Target: density of Cd2TeS (R3m) equal to 5.53 g/cm³ within 0.01 g/cm³, varying pressure. Method PBEsol, code SIESTA. Only 0, 0.5, 1 and 1.5 GPa can be run, and nothing in between.

Starting at 0 GPa gives 5.43 g/cm³. Current result: too low. Pressure raises the density, so the correction points one way, and 1 GPa is the next run. It gives 5.53 g/cm³. That is close enough to 5.53 g/cm³ to be within the tolerance, so no further runs are needed.